For ZnS (wurtzite), the question is which biaxial strain in the (11-20) plane yields a mean nearest-neighbour distance of 2.343 Å within 0.002 Å. Calculations with PBE, carried out in VASP 6.6.1, provide the answer. It should be kept in mind that the calculations were restricted to -3.6, -2.4, -1.2 and 0 %.

The search opens with a run at 0 %, which gives 2.357 Å. The current value is too high, and the physics offers a clear guide here: stretching a crystal usually moves its atoms apart. Following this, the search turns to −1.2 %, where the value is 2.343 Å. The run at −1.2 % gives 2.343 Å, which meets the target of 2.343 Å. In total, two runs were needed.